### Crystals of space group R3m: screening for a target Debye temperature

Among 14 crystals of space group R3m, a crystal with a Debye temperature of 170.8 K is sought, within a tolerance of 5.0 K. Each candidate is calculated in turn, with Stillinger-Weber in LAMMPS.

From previous calculations, the following values of the volume per atom are known for the candidates.

| candidate | volume per atom (Å³) |
|---|---|
| Zn5Hg2TeS6 | 22.599 |
| Hg5Se2S3 | 26.266 |
| ZnS | 19.749 |
| Zn4Te3Se | 26.928 |
| Hg4Te3Se | 32.244 |
| ZnHgS2 | 22.312 |
| Cd4HgTe3Se2 | 31.352 |
| Cd2Hg2Te3Se | 32.341 |
| Cd4HgTe5 | 33.924 |
| ZnCd3TeS3 | 25.643 |
| ZnCd3Te3S | 30.030 |
| Zn3Hg2S5 | 21.818 |
| Cd2Hg5S7 | 25.050 |
| Cd2SeS | 26.230 |

For crystals of space group R3m, previous results indicate that the Debye temperature is mostly lower when the volume per atom is larger. This is used to order the candidates.

The first calculation, for Hg5Se2S3, yielded 186.4 K.

The result exceeds the target. The next candidate is therefore Zn4Te3Se, whose volume per atom is larger at 26.928 Å³. Its result was 239.2 K.

Against expectation, Zn4Te3Se gave a result further from the target. The volume per atom does not account for everything, and the search goes on. As the value is too high, the search moved to a larger volume per atom, choosing Cd2Hg2Te3Se (32.341 Å³). The calculation gave 168.8 K.

The result matches the target of 170.8 K, so this is the crystal that was looked for. The search took three runs.